For Cs2InAgCl6 (Fm-3m), which share of Cl replaced by Br gives a formation energy of -1.302 eV/atom, within 0.008 eV/atom? We answer this with calculations in GPAW 26.7.0, using PBEsol. Calculations can be run only at the following settings: 0, 16.7, 50, 83.3 and 100 %.

The search starts at 16.7 %. The result there is -1.428 eV/atom. The value is too low. A single run cannot tell us in which direction to move, so we try 83.3 % next, which gives -1.325 eV/atom. A straight line through the last two runs reaches the target at about 98 %. The nearest available setting is 100 %, which gives -1.301 eV/atom. The value lies inside the tolerance, so the search finishes with three runs.